I ran EAM in LAMMPS to find the strain along [001] under uniaxial stress at which CoNi3 (I4/mmm) reaches a volume per atom of 10.988 Å³. The tolerance was 0.004 Å³. I can only run it at 0, +1, +2 and +3 %.

I started at +2 %. That gives 11.018 Å³. The current value is too high. The relevant fact here is that stretching a crystal usually gives it more volume. Following it, the next setting is +1 %. That run gives 10.989 Å³. This is close enough to 10.988 Å³. The search ends after two runs.